### Going through films that contain antimony to match an ionisation energy

Which of 13 films that contain antimony has an ionisation energy of 5.036 eV, within 0.050 eV? To find out, we run PBEsol calculations in GPAW 26.7.0, one candidate per run.

We can write down the band gap for each candidate, since earlier calculations already give it:

```
candidate            crystal structure                    film  band gap (eV)
K3Sb(110)                        Fm-3m                   5.9 Å            0.2
Ga2In2SbAsN2(11-20)                  –  7 Å, Sb at the surface            0.2
SrZn2Sb2(10-11)                  P-3m1                   6.9 Å            0.5
In3SbAs2(100)                    I-4m2                   8.9 Å            0.7
Al3Ga2Sb5(11-20)                   R3m                   4.3 Å            1.3
ZnSb2O6(100)                  P4_2/mnm                   9.4 Å            1.5
Sc2Sb2Te5Se(010)                    Cm                   6.0 Å            0.4
AlGa2SbAs2(010)                   Imm2                   4.1 Å            1.1
In6Sb2AsP3(010)                     Cm                  19.5 Å            0.3
AlInSbP(11-20)                    P3m1                   4.2 Å            1.7
AlIn2Sb3(11-20)                   P3m1                   4.5 Å            1.2
Ga2InSb3(11-20)                   P3m1                   4.4 Å            1.0
ZnSnSb2(110)                     I-42d                   4.5 Å            0.5
```

Here is what guides the choice: among films that contain antimony, a larger band gap mostly goes with a higher ionisation energy, going by earlier results.

The first candidate is K3Sb(110), and it gives 2.257 eV.

Below the target. Next is ZnSb2O6(100), whose band gap is larger at 1.5 eV, giving 8.079 eV.

From a straight line through the last two results, we'd want a band gap around 0.8 eV. That points to In3SbAs2(100) (0.7 eV), with a result of 4.704 eV.

The result lies below the target. The next candidate therefore has a larger band gap, namely AlGa2SbAs2(010) at 1.1 eV, and gives 4.992 eV.

Here we have it: this crystal is the one we wanted.